A mean nearest-neighbour distance of 2.040 Å, within 0.002 Å, is targeted for ScGaIn2O6 (R3) by varying the biaxial strain in the (0001) plane. All runs were made in VASP with PBE. It should be kept in mind that calculations are possible at -3.6, -2.4, -1.2 and 0 % and at no other settings.

At 0 %, a value of 2.054 Å is obtained.

The value so far is too high. Since stretching a crystal usually moves its atoms apart, the next run uses −2.4 %, which gives 2.030 Å.

The linear estimate based on the last two points is about −1.4 %. Since −1.2 % is the nearest setting that can be used, it was run next and yields 2.041 Å.

That lies within the tolerance, and no further runs were needed.